Which of 9 crystals that contain aluminium has a maximum zone-centre phonon frequency without LO shift of 631.7 cm⁻¹, within 10.0 cm⁻¹? We calculate the maximum zone-centre phonon frequency without LO shift for one candidate at a time with MACE-MPA-0 in MACE.

The table below shows the mean nearest-neighbour distance of each candidate, as found in earlier calculations.

| candidate | structure | mean nearest-neighbour distance (Å) |
|---|---|---|
| Al5CoNi4 | P4/m | 2.483 |
| AlGaSe5 | I-4 | 2.488 |
| La2AlGa3Ni2 | Amm2 | 2.644 |
| Al2CuRu | Cmme | 2.561 |
| Al8CoCu3 | C2 | 2.482 |
| ZrTaAlC | P-6m2 | 2.389 |
| Al5NiCu4 | Cm | 2.448 |
| Al2CoNi | P4/mmm | 2.484 |
| ScAlO3 | R3c | 1.928 |

A guide for crystals that contain aluminium: when the mean nearest-neighbour distance is larger, the maximum zone-centre phonon frequency without LO shift is mostly lower. Earlier results show this. Al2CuRu is tried first. Its maximum zone-centre phonon frequency without LO shift is 462.0 cm⁻¹. The result falls short of the target, so a smaller mean nearest-neighbour distance is needed. ZrTaAlC has 2.389 Å and gives 508.0 cm⁻¹. The value is too low. Next comes ScAlO3, whose mean nearest-neighbour distance is smaller, at 1.928 Å. It gives 693.9 cm⁻¹. No crystal was found. Judging by the results and the search rule, the wanted mean nearest-neighbour distance lies between 1.928 Å and 2.389 Å. Every untried candidate falls outside this window. The nearest value came from ScAlO3, with 693.9 cm⁻¹.